## Which of the silicon interstitials in crystals that contain germanium has the wanted defect formation energy?

The aim is to find, among 11 silicon interstitials in crystals that contain germanium, a crystal whose defect formation energy is 2.937 eV within 0.050 eV. We calculate one candidate after another, using PBE in the unnamed code. From earlier calculations, the maximum shift of a host atom of each candidate is already known, and the table below lists these values.

```
candidate,crystal structure,defect,max. shift of a host atom (Å)
Si5GeSn2,Cm,"Si interstitial, cell of 33 atoms",1.923
SnGeSiC,Pm,"Si interstitial, cell of 25 atoms",0.505
Si4Ge5Sn,I-4m2,"Si interstitial, cell of 31 atoms",0.153
Si7Ge4Sn,Cm,"Si interstitial, cell of 25 atoms",1.583
Si3Ge4Sn,P-4m2,"Si interstitial, cell of 33 atoms",0.167
SiGe2Sn,Pm,"Si interstitial, cell of 25 atoms",2.163
Si3Ge3Sn2,Pm,"Si interstitial, cell of 33 atoms",0.766
Si2Ge3Sn3,P3m1,"Si interstitial, cell of 33 atoms",2.496
Pd2Pt2Si3Ge,Pm,"Si interstitial, cell of 33 atoms",1.681
Si4GeC3,P-43m,"Si interstitial, cell of 65 atoms",1.888
Ni7IrSi6Ge2,Pm,"Si interstitial, cell of 33 atoms",1.835
```

To choose the next candidate, we rely on a trend seen in earlier results for silicon interstitials in crystals that contain germanium: a larger maximum shift of a host atom mostly comes with a lower defect formation energy.

The Si interstitial in SiGe2Sn goes first, with a defect formation energy of 2.450 eV. The value is too low. The Si interstitial in Si7Ge4Sn has a smaller maximum shift of a host atom, namely 1.583 Å, so it comes next, giving 3.221 eV. Going by a linear estimate through the last two results, the target lies at a maximum shift of a host atom near 1.797 Å. Among the remaining crystals, the Si interstitial in Ni7IrSi6Ge2 is closest with 1.835 Å, and it gives 2.610 eV. A linear estimate from the last two results places the target near a maximum shift of a host atom of 1.700 Å. The closest remaining candidate is the Si interstitial in Pd2Pt2Si3Ge, at 1.681 Å, which gives 2.909 eV. Its value matches the target of 2.937 eV within the tolerance, so this is the crystal the search was meant to find.